**Screening crystals of three elements for a target band gap**

We have 13 crystals of three elements and want the one with a band gap of 3.4 eV, allowing 0.2 eV. The band gap is calculated with G0W0@PBE in VASP for one candidate at a time. Before these calculations, all structures were relaxed with PBEsol. For every candidate, the mean atomic mass is known in advance. Here are the values:

```
candidate	mean atomic mass (u)
Ga2InN3 (P3m1)	49.4
CaMgO2 (R-3m)	24.1
TiSnO4 (F-43m)	38.4
Al2GaP3 (I-4m2)	36.1
KNbS2 (P6_3/mmc)	49.0
Al3InP4 (P-43m)	40.0
CaTiO3 (R3m)	27.2
Mg2ZnO3 (I4/mmm)	27.0
LiAgCl2 (P4/mmm)	46.4
CsPbCl3 (cubic perovskite)	89.3
ZnBeO2 (Pmn2_1)	26.6
Cu2BrCl (P3m1)	60.6
MgSiO3 (R32)	20.1
```

For crystals of three elements, a higher mean atomic mass mostly goes with a smaller band gap, according to earlier results. This helps us decide which candidate to try.

First we calculate Mg2ZnO3 and obtain 4.4 eV.

The value is too high, so we choose Al2GaP3, which has a higher mean atomic mass of 36.1 u. The calculation gives 2.2 eV.

A linear estimate gives a mean atomic mass of about 31.1 u for the target. The nearest remaining candidate is CaTiO3 (R3m) (27.2 u), which gives 4.1 eV.

This is where the search stops without a match. Going by the results so far and the rule we used to pick candidates, the crystal we want should have a mean atomic mass between 27.2 u and 36.1 u. None of the untried candidates falls in that window. The closest we got was CaTiO3 (R3m), with 4.1 eV.